The minimum direct gap across crystals of space group P3m1: locating a target value

Which of 13 crystals of space group P3m1 has a minimum direct gap of 1.771 eV (tolerance 0.090 eV)? Candidates are evaluated sequentially with PW91 in PySCF. All structures had been relaxed with PBE prior to these calculations.

The candidates and their known mean atomic mass:

<table>
<tr><th>candidate</th><th>mean atomic mass (u)</th></tr>
<tr><td>Ga2AsP</td><td>61</td></tr>
<tr><td>SiGePb2C4</td><td>70</td></tr>
<tr><td>Si3Ge</td><td>39</td></tr>
<tr><td>YScInN3</td><td>48</td></tr>
<tr><td>Al2InSb3</td><td>89</td></tr>
<tr><td>Al2AsP</td><td>40</td></tr>
<tr><td>AlGa5N6</td><td>38</td></tr>
<tr><td>Al2InAs3</td><td>66</td></tr>
<tr><td>ScAlN2</td><td>25</td></tr>
<tr><td>AlGa5P6</td><td>47</td></tr>
<tr><td>SiC</td><td>20</td></tr>
<tr><td>Si4SnC5</td><td>29</td></tr>
<tr><td>Al2InP3</td><td>44</td></tr>
</table>

Candidates are ordered using a trend found earlier for crystals of space group P3m1, in which a higher mean atomic mass mostly goes with a smaller minimum direct gap. The first calculation, for Al2InSb3, yields 0.513 eV. The result is too low. Next is a crystal with a lower mean atomic mass: Ga2AsP, with 61 u. It gives 0.628 eV. The value falls short of the target. AlGa5N6, whose mean atomic mass is lower at 38 u, is calculated next. It gives 1.782 eV. This crystal is therefore identified as the one sought, and no further candidates are examined.